To find a substitution energy of 6.5 eV within 0.3 eV among 9 bismuth-doped crystals, candidates are calculated one at a time with PBEsol in Quantum ESPRESSO 7.5. Values of distance to the site's neighbours for all candidates, taken from earlier calculations, are as follows.

| candidate | crystal structure | defect | mean distance to neighbours (Å) |
|---|---|---|---|
| MgO | rock salt | Bi-doped, cell of 32 atoms | 2.3418 |
| Sc5Pb3 | P6_3/mcm | Bi-doped, cell of 32 atoms | 3.1706 |
| TiMoN2 | P-6m2 | Bi-doped, cell of 36 atoms | 2.3674 |
| InN | wurtzite | Bi-doped, cell of 36 atoms | 2.3072 |
| CdSnO3 | R32 | Bi-doped, cell of 30 atoms | 2.2397 |
| TaWMoN3 | P3m1 | Bi-doped, cell of 24 atoms | 2.4581 |
| TaW2MoN4 | P-3m1 | Bi-doped, cell of 32 atoms | 2.4663 |
| Ag3SbS3 | R3c | Bi-doped, cell of 28 atoms | 2.6159 |
| Na2CdPb | F-43m | Bi-doped, cell of 32 atoms | 3.3374 |

Among bismuth-doped crystals, a larger distance to the site's neighbours has mostly gone with a lower substitution energy in earlier results. The choice is guided by this.

For the first candidate, Bi-doped TiMoN2, the substitution energy is 7.3 eV. A larger distance to the site's neighbours should lower the result, so Bi-doped TaWMoN3 (2.4581 Å) is calculated next, giving 6.4 eV. It is thus the crystal sought, identified after two runs.